We search for the strain along [010] under uniaxial stress that brings the volume per atom of Ta2O5 (Cmmm) to 14.15 Å³. The tolerance is 0.01 Å³. All runs use SevenNet-0 in SevenNet. The runs are limited to -1.5, -0.75, 0, +0.75 and +1.5 %.

We start at +0.75 %. The result is 14.19 Å³. The current value is too high. The next setting follows from physics, because stretching a crystal usually gives it more volume. We choose 0 %. It yields 14.15 Å³. This is within the tolerance of the target, 14.15 Å³. The search ends here, after two runs.